## Search among crystals that contain molybdenum for a given elastic constant C11

Which of 12 crystals that contain molybdenum has an elastic constant C11 of 480.07 GPa, within 20.00 GPa? The elastic constant C11 is calculated for one candidate at a time with SevenNet-l3i5 in SevenNet. The table below lists the mean nearest-neighbour distance for each candidate, taken from earlier calculations.

| candidate | structure | mean nearest-neighbour distance (Å) |
|---|---|---|
| HfMoN2 | P-3m1 | 2.255 |
| WMoO6 | P4/mmm | 1.926 |
| WMoN2 | P-3m1 | 2.198 |
| Ti3Al2Mo3C4 | P-3m1 | 2.235 |
| TiMoN2 | P-3m1 | 2.154 |
| MoN | WC type | 2.194 |
| WMo2C3 | P-6m2 | 2.198 |
| Nb2Co9Mo | R3m | 2.478 |
| ZrMoN2 | P-3m1 | 2.256 |
| HfCo4Mo | F-43m | 2.517 |
| TiAl5CoMo | P4/mmm | 2.659 |
| CoMo2 | fluorite | 2.489 |

For crystals that contain molybdenum, earlier calculations indicate that the elastic constant C11 is mostly lower where the mean nearest-neighbour distance is larger. The selection of candidates follows this trend.

The first calculation, for HfMoN2, yields 441.18 GPa.

The result falls short of the target. The next candidate is therefore WMoN2, whose mean nearest-neighbour distance is smaller at 2.198 Å, and it yields 472.54 GPa.

This crystal meets the target within the tolerance and is the one sought, found after two runs.